This search looks for the biaxial strain in the (001) plane at which the volume per atom of HfGeO4 (Cmmm) comes to 10.893 Å³, within 0.040 Å³. Each run uses LDA in VASP 6.6.1. Only the values -3, -1.5, 0, +1.5 and +3 % can be sampled in the calculations.

The search begins at 0 %, which gives 10.691 Å³. The last value was too low. It is known that stretching a crystal usually gives it more volume. This points to +1.5 % as the next setting. The run gave 10.914 Å³. This is within the tolerance of the target. The search ends here.